Search over the biaxial strain in the (001) plane for a specified minimum direct gap in ZrHf2S6 (C2/m)

The aim here is to find the biaxial strain in the (001) plane at which ZrHf2S6 (C2/m) has a minimum direct gap of 0.677 eV, within 0.020 eV, using revPBE calculations in SIESTA 5.4.2. Before these calculations, all structures had been relaxed with PBE+D3(BJ). Runs are possible at -4.5, -3, -1.5 and 0 % and at no other setting.

The first run, at 0 %, gives 0.925 eV. The first run used a setting at the end of the available range, and its result was too high. Only settings on one side therefore remain, and the next to try is -3 %, which gives 0.666 eV. This meets the target of 0.677 eV within the tolerance, which concludes the search.